The candidates are 10 crystals of space group Imm2. The goal is a band gap of 1.0 eV, within 0.1 eV. We calculate the band gap of one candidate after another, with r2SCAN in GPAW. The candidates and their known mean atomic mass are listed here.

| candidate | mean atomic mass (u) |
|---|---|
| B3SbAs2 | 50.67 |
| SiGe3 | 61.49 |
| HfTiW2Mo2 | 130.99 |
| Hg3Te2Se | 155.99 |
| Ti3Nb2C2N3 | 39.55 |
| ZrHf3TiN5 | 74.46 |
| SiGeSn | 73.14 |
| Al2InAs2N | 55.44 |
| LaYAl2O6 | 37.78 |
| NaNO2 | 17.25 |

We choose by mean atomic mass. For crystals of space group Imm2, a higher mean atomic mass has mostly gone with a smaller band gap.

1. The calculation for NaNO2 comes first. It gives a band gap of 2.9 eV.
2. That is too high. So a crystal with a higher mean atomic mass is next: SiGeSn, with 73.14 u. It gives 0.0 eV.
3. A linear estimate from the last two results gives a mean atomic mass of about 53.87 u. The closest remaining candidate is Al2InAs2N (55.44 u). Its result is 0.1 eV.
4. That is too low. So a crystal with a lower mean atomic mass is next: LaYAl2O6, with 37.78 u. It gives 4.7 eV.
5. A straight line through the last two results puts the target at a mean atomic mass of about 51.98 u. Of those left, B3SbAs2 comes nearest, with 50.67 u. It gives 1.0 eV.

This crystal fits. The search stops here.